Question: at which biaxial strain in the (001) plane does the in-plane stress of RuSb2 (Pnnm) reach 7.6 GPa, within 0.8 GPa? Answered with vdW-DF-C09 calculations in SIESTA. The available settings are -2.4, -1.2, +1.2 and +2.4 %, and no runs can be made at other values.

First run at +1.2 %: 3.8 GPa. The value so far is too low. Since more stretching needs more tensile stress, the next setting is +2.4 %, which gives 7.1 GPa. This is within the tolerance, so the search ends.